### Picking a crystal from crystals of space group I4_1/a by its density

This page records a search among 11 crystals of space group I4_1/a for a density of 10.6 g/cm³ (tolerance 0.2 g/cm³). Calculations were done one by one with PW91 in SIESTA.

Known mean atomic mass of the candidates:

\begin{tabular}{lr}
\hline
candidate & mean atomic mass (u) \\
\hline
KIO4 & 38.3 \\
ZrTiO4 & 33.8 \\
YVO4 & 34.0 \\
Au2PbO4 & 95.0 \\
CaAu2O4 & 71.1 \\
KClO4 & 23.1 \\
LuVO4 & 48.3 \\
ZrSiO4 & 30.6 \\
ZrHfO4 & 55.6 \\
SrAu2O4 & 77.9 \\
BaAu2O4 & 85.0 \\
\hline
\end{tabular}

In earlier results for crystals of space group I4_1/a, the density is mostly higher when the mean atomic mass is higher. This trend guides the choice.

I began with SrAu2O4 and got 9.0 g/cm³.

Since the result is below the target, I picked Au2PbO4, with a higher mean atomic mass of 95.0 u. Its result is 10.7 g/cm³.

With 10.7 g/cm³, Au2PbO4 reaches the target of 10.6 g/cm³. I needed two runs.